Goal: among 10 crystals that contain nickel, find one with a maximum atomic spin moment of 3.939 μB within 0.100 μB. Each candidate is calculated in turn with PBE using SIESTA.

Known values of the density of states near the Fermi level, from earlier calculations, for each candidate:

```
candidate,structure,DOS within 0.2 eV of the Fermi level (states/eV per atom)
FeNi6Pt,P4/mmm,1.2
Mn2Ni3O5,R-3m,0.6
Fe2Ni4PdPt,Pmmm,0.7
Zr2Co3Ni,R-3m,1.2
CoNiPt2,Cmmm,1.3
NiCuPt,P3m1,1.2
FeNi2Pt,P-3m1,1.2
NiPt2Rh,P3m1,1.7
NiPt,I4_1/amd,1.4
Co2NiIr,P3m1,1.3
```

For crystals that contain nickel, a higher density of states near the Fermi level has mostly gone with a smaller maximum atomic spin moment in earlier results. The choice is guided by that. For Zr2Co3Ni, the first candidate, the maximum atomic spin moment is 0.500 μB. Too low. Turning to a lower density of states near the Fermi level, the next candidate is Mn2Ni3O5 (0.6 states/eV per atom), which gives 4.331 μB. Drawing a straight line through the last two points suggests a density of states near the Fermi level of roughly 0.7 states/eV per atom, so Fe2Ni4PdPt (0.7 states/eV per atom) is next. It gives 3.035 μB. Between 0.6 states/eV per atom and 0.7 states/eV per atom is where the density of states near the Fermi level of the wanted crystal should lie, judging by the results so far and the rule used for the search. No untried candidate lies in that range, so the search ends without a result. The closest value, 4.331 μB, belongs to Mn2Ni3O5.